At which thickness of a film with (111) faces does the band gap of Rb2PdCl6 (Fm-3m) come to 1.45 eV, within 0.02 eV? I used PBEsol calculations in CP2K 2026.2 to find out. My runs can be set up at 5.7, 11.4, 17.1 and 22.8 Å and nowhere else.

My first run was at 22.8 Å, and the result is 1.13 eV. At the extreme setting used first, the result was too low. I therefore turned to the remaining side and ran 11.4 Å, which gives 1.25 eV. That was the right direction, but not far enough. The next run, at 5.7 Å, gives 1.46 eV. With this result the search is finished, after three runs in total.